Log: screening crystals that contain oxygen by mean nearest-neighbour distance

Question for this entry: which of the 12 crystals that contain oxygen reaches a mean nearest-neighbour distance of 1.9154 Å (within 0.0200 Å)? Each candidate gets its own r2SCAN+D4 calculation in the unnamed plane-wave code.

Candidates with their mean atomic mass, known in advance:

```
candidate	mean atomic mass (u)
AlGa3O6 (R3)	33.2
Bi2SCl2O (P-4m2)	89.5
Ba2LuCu3O6 (P4/mmm)	61.4
Mg2SiO4 (spinel)	20.1
AgBiO3 (R-3)	73.0
CsSe2O6 (Fd-3m)	43.0
Mg2ZnO3 (P-3m1)	27.0
Al2Ga2SiO8 (C2/m)	26.9
Ca2MgO3 (P-3m1)	25.4
InAg3O2 (Cmme)	78.4
CsTe2O6 (R-3m)	53.8
GaAgO2 (P3m1)	52.4
```

Previous results for crystals that contain oxygen link a higher mean atomic mass with a larger mean nearest-neighbour distance in most cases, and I choose the next candidate with that in mind.

I started with Ba2LuCu3O6 and got 2.0608 Å. The result is above the target, so I picked GaAgO2, with a lower mean atomic mass of 52.4 u. Result: 1.9264 Å. Close enough to 1.9154 Å. This is the one.